## Search over pressure for a set band gap in PbZrO3 (cubic perovskite)

SCAN calculations in VASP 6.6.1 are used to find the pressure that gives PbZrO3 (cubic perovskite) a band gap of 2.762 eV. A result within 0.002 eV counts as a match. The settings that can be computed are 0, 2, 4, 6 and 8 GPa.

The first calculation is done at 0 GPa. It gives 2.666 eV. The search began at the end of the range. That first value was too low. So the remaining settings all lie on one side. Next comes 2 GPa, which gives 2.704 eV. Not far enough yet. The next setting is 6 GPa, further in the same direction. It gives 2.759 eV. Still short of the target, though the last step helped. The search goes on to 8 GPa. There the value is 2.763 eV. The result meets the target within the tolerance. No further runs are needed.